Adjusting the biaxial strain in the (001) plane to set the Fermi velocity of AlCo (CsCl type)

For AlCo (CsCl type), the question is which biaxial strain in the (001) plane brings the Fermi velocity to 3.14 ×10⁵ m/s, within 0.01 ×10⁵ m/s. Runs with PBEsol in ABINIT 10.8.3 settle it. We are restricted to the settings -1.6, -0.8, 0, +0.8 and +1.6 %, since these are the only ones for which calculations can be run.

The first run, at +1.6 %, gives 3.10 ×10⁵ m/s. The first run used a setting at one end of the available range, and its value came out too low. Only the settings on one side of it therefore remain, and the next is 0 %, which gives 3.23 ×10⁵ m/s. A straight line through the last two points meets the target at about +1.11 %. The nearest available setting, +0.8 %, yields 3.17 ×10⁵ m/s. No available setting reaches 3.14 ×10⁵ m/s within the tolerance. The target lies between the results for the neighbouring settings +0.8 % and +1.6 %, but neither result is close enough. The closer of the two is +0.8 %, with 3.17 ×10⁵ m/s. A straight line between the two results reaches the target at about +1.14 %.